Among 9 crystals of 5 elements, we searched for one with a Young's modulus of 83 GPa, within 8 GPa, calculating the Young's modulus with PBEsol in the unnamed plane-wave code for one candidate at a time. Prior calculations supplied the formation energy for the candidates, which is tabulated as follows.

| candidate | structure | formation energy (eV/atom) |
|---|---|---|
| BaSrHfSnO6 | P4/nmm | -2.8528 |
| Li4Cd2GeSnS8 | Pm | -0.8746 |
| Zr3Mn3Ir3SiGe2 | Imm2 | -0.4770 |
| CuAgHgSnSe4 | I-4 | -0.2337 |
| Li2MgSiSe3S | Cm | -1.0064 |
| Ca3LiMgB3N6 | R-3m | -1.1144 |
| BaSrHfTiO6 | Pmm2 | -3.3145 |
| BaCaAlRuO6 | F-43m | -2.3417 |
| LiCuHgPbTe4 | I-4 | -0.2214 |

For crystals of 5 elements, earlier results indicated that the Young's modulus was mostly lower when the formation energy was higher. The choice of candidates followed this trend.

The calculation for BaSrHfSnO6, the first candidate, yielded 249 GPa.

As the result was too high, Li2MgSiSe3S followed, with a higher formation energy of -1.0064 eV/atom. It gave 41 GPa.

A linear estimate from the last two results indicated a formation energy of about -1.3792 eV/atom. The nearest remaining candidate, Ca3LiMgB3N6 (-1.1144 eV/atom), yielded 126 GPa.

The interval from -1.1144 eV/atom to -1.0064 eV/atom in formation energy was indicated by the results and the search rule as the location of the wanted crystal. No untried candidate lay within it, so the search was closed. The closest computed value was that of Li2MgSiSe3S, 41 GPa.